Tuning the density of Zr2HfTi2N5 (R3m) by biaxial strain in the (0001) plane

The study seeks the biaxial strain in the (0001) plane at which Zr2HfTi2N5 (R3m) has a density of 8.02 g/cm³, within 0.01 g/cm³. We run PET-OMAD-S in UPET 0.3.1 to find it. Runs are available at 0, +0.8, +1.6 and +2.4 % and at no other setting.

The search begins at 0 %, which gives 8.16 g/cm³. The value so far is too high. Since stretching a crystal usually lowers its density, the search moves to +0.8 %, which gives 8.09 g/cm³. The last two runs define a straight line that hits the target at about +1.60 %. We calculate at the nearest available setting, +1.6 %, which gives 8.02 g/cm³. The setting +1.6 % gives 8.02 g/cm³ and so meets the target. We stop after three runs.